**The elastic constant C13 of crystals that contain mercury: a targeted screening**

The elastic constant C13 of 14 crystals that contain mercury is to be calculated with PET-MAD-S 1.6 in UPET, one candidate at a time, until one meets 26 GPa within 1 GPa.

The table below gives the mean nearest-neighbour distance of each candidate, taken from earlier calculations.

| candidate | mean nearest-neighbour distance (Å) |
|---|---|
| SrHgN (P4_2/mmc) | 2.357 |
| ZnHgS2 (P6_3mc) | 2.392 |
| MgHgSe2 (P-4m2) | 2.606 |
| Hg2TeS (P3m1) | 2.660 |
| HgSnPb2Te4 (P4/mmm) | 3.177 |
| Hg6Se5S (P3m1) | 2.656 |
| BaHgTe2 (R-3m) | 3.221 |
| MgBeHg2Te4 (P3m1) | 2.679 |
| Hg4SeS3 (P3m1) | 2.582 |
| Cd3HgTe2Se2 (P3m1) | 2.715 |
| Zn2HgSn3P6 (P-4m2) | 2.460 |
| Cd3HgTe2SeS (P3m1) | 2.671 |
| ZnHg2N2 (I4/mmm) | 2.082 |
| HgSnN2 (R3m) | 2.102 |

Since earlier results for crystals that contain mercury show a larger mean nearest-neighbour distance mostly accompanying a lower elastic constant C13, the search among them relied on this tendency.

The search starts with Hg4SeS3, for which the elastic constant C13 is 38 GPa.

To bring the result down, we choose a crystal with a larger mean nearest-neighbour distance, MgBeHg2Te4 at 2.679 Å, which gives 26 GPa.

The search thus ends with this crystal as the one that was sought.